Calculations with PET-OMat-S, run in UPET 0.3.1, were set up to find the biaxial strain in the (10-10) plane at which the volume per atom of SiC (P6_3mc) reached 10.459 Å³, give or take 0.040 Å³. Only a fixed set of settings was available for the simulations: -1.5, 0, +1.5 and +3 %.

A first calculation at -1.5 % yielded 10.223 Å³.

With the current value too low, the search drew on a basic fact: stretching a crystal usually gives it more volume. Following it, the next run was made at +1.5 % and gave 10.749 Å³.

Fitting a straight line to the last two runs gave an estimate of about -0.2 %. The closest available setting was 0 %, and it yielded 10.483 Å³.

That was close enough to 10.459 Å³, and the search ended after three runs.